The goal is a Fermi velocity of 3.25 ×10⁵ m/s for AlFeNi2 (P4/mmm), within 0.01 ×10⁵ m/s. We vary the strain along [001] under uniaxial stress and calculate with revPBE in SIESTA. All geometries had been optimized with PBE before this work. Calculations are available only at -1.5, 0, +1.5 and +3 %.

A first run at 0 % yields 3.20 ×10⁵ m/s. The value lies below the target. A second run, at +1.5 %, gives 3.25 ×10⁵ m/s and shows the direction. It matches the target of 3.25 ×10⁵ m/s within the tolerance. No further runs are needed.